We look for the shear strain between [1-100] and [0001] that gives BN (wurtzite) a mean nearest-neighbour distance of 1.5645 Å, within 0.0006 Å, using GFN1-xTB calculations in tblite. For this exercise, the available settings are limited to 0, +1.5, +3 and +4.5 %.

The search begins at +3 %, which gives 1.5565 Å. Next, to find out which way to move from a value that is too low, we run at 0 %: 1.5645 Å. This result lies within the tolerance, and the search ends here.